The aim is to find the biaxial strain in the (001) plane that gives Cd2HgS3 (I-4m2) an in-plane stress of 1.864 GPa, to within 0.200 GPa. We run calculations with Stillinger-Weber in LAMMPS 22 Jul 2025 to find it. Only the following settings are possible for the runs: -2, -1, +1 and +2 %.

We start at +1 %. The result is 1.027 GPa. The value so far is too low. We know that more stretching needs more tensile stress. So the next run used +2 %. It gave 1.995 GPa. That is close enough to the target of 1.864 GPa. The search stops here.